## Finding the strain along [111] under uniaxial stress at which TaCu3Se4 (P-43m) reaches a target volume per atom

To find the strain along [111] under uniaxial stress that brings the volume per atom of TaCu3Se4 (P-43m) to 23.56 Å³ (tolerance 0.01 Å³), we ran a series of PET-OMat-S calculations in UPET. Only the settings 0, +0.8, +1.6 and +2.4 % are accessible in the present set of runs.

A first calculation at 0 % results in 23.32 Å³. At this stage the result was too low. It is known that stretching a crystal usually gives it more volume, so +1.6 % was chosen next, giving 23.47 Å³. The linear estimate from the last two runs is about +2.56 %. Choosing the nearest setting, +2.4 %, gives 23.56 Å³. Since this result is within the tolerance, no further runs were needed. In total, the search took three runs.

Below, each run discussed in this section is listed in the sequence in which it was made.

```
strain (%),volume per atom (Å³)
0,23.32
1.6,23.47
2.4,23.56
```